## Searching crystals of space group Cm for a target minimum direct gap

We search 9 crystals of space group Cm for a minimum direct gap of 2.157 eV within 0.060 eV, calculating each candidate separately with r2SCAN in VASP.

Earlier calculations give the volume per atom of each candidate, listed below.

| candidate | volume per atom (Å³) |
|---|---|
| Cd6HgTe6Se | 34.3 |
| MgZn4CdO6 | 12.5 |
| YSc2In3N6 | 12.6 |
| AlIn4As4P | 26.6 |
| Al2Ga2InP5 | 21.3 |
| ZnHgS2 | 22.6 |
| Mg3Sc2Al3InO12 | 10.9 |
| Zr2Ti2SeS7 | 22.2 |
| Al2GaIn5N8 | 13.6 |

Among crystals of space group Cm, a larger volume per atom mostly goes with a smaller minimum direct gap, according to earlier results. The search uses this to pick candidates.

We start with Mg3Sc2Al3InO12, whose minimum direct gap comes out as 4.447 eV. To bring the value down, the next candidate is AlIn4As4P, with a larger volume per atom of 26.6 Å³. It gives 0.626 eV. The last two results, joined by a straight line, point to a volume per atom of about 20.3 Å³. Of the candidates left, Al2Ga2InP5 lies closest with 21.3 Å³. It gives 2.148 eV. The result falls within the tolerance of the target, so this crystal is the one sought, found after three runs.